The question here is which of 11 indium-doped crystals has a change in volume per atom of 1.53 %, to within 0.10 %. We calculate the change in volume per atom for one candidate at a time with PET-OMAD-S in UPET. The distance to the site's neighbours of each candidate is already known from earlier calculations and is listed below.

| candidate | crystal structure | defect | mean distance to neighbours (Å) |
|---|---|---|---|
| IrWO4 | Cmmm | In-doped, cell of 24 atoms | 2.1550 |
| AuPd2Sn2 | P3m1 | In-doped, cell of 30 atoms | 2.7196 |
| HgCdTe2 | Cm | In-doped, cell of 36 atoms | 2.8269 |
| Al5CuW2 | P4/mmm | In-doped, cell of 32 atoms | 2.8007 |
| Zn2Cd3S5 | Cm | In-doped, cell of 30 atoms | 2.4884 |
| La3Si2 | P4/mbm | In-doped, cell of 30 atoms | 2.6407 |
| ZnCdTe2 | P3m1 | In-doped, cell of 36 atoms | 2.8023 |
| BaPtSb | P-6m2 | In-doped, cell of 24 atoms | 2.6746 |
| CaGaAgSb2 | P3m1 | In-doped, cell of 30 atoms | 3.4866 |
| TiSi3C4 | P3m1 | In-doped, cell of 32 atoms | 2.1240 |
| Si3C | R3m | In-doped, cell of 28 atoms | 2.3150 |

Previous results for indium-doped crystals point to a trend: a larger distance to the site's neighbours mostly comes with a smaller change in volume per atom. The search follows this trend.

For In-doped HgCdTe2, the first candidate, the calculated change in volume per atom is 0.53 %.

The result is too low. Choosing a smaller distance to the site's neighbours, we take In-doped Zn2Cd3S5, whose distance to the site's neighbours is 2.4884 Å, and get 0.58 %.

Too low, then, so we look for a smaller distance to the site's neighbours and pick In-doped IrWO4 (2.1550 Å). The result is 1.52 %.

This is the crystal we were looking for, so the search ends here.